The task is to find a share of Si replaced by C for Si (P6_3/mmc). At that share of Si replaced by C, the density should be 3.203 g/cm³, within 0.040 g/cm³. Calculations with PBEsol in VASP answer this. The settings at which a calculation may be performed are restricted to 0, 25, 50, 75 and 100 %.

Start at 0 %. The result is 2.325 g/cm³. The first value was too low. It came from a setting at the end of the range. Every other setting lies on the same side. We try 50 % and get 3.214 g/cm³. The value is close enough to the target. No further runs are needed. For exactly 3.203 g/cm³, interpolation between the runs gives about 49.4 %.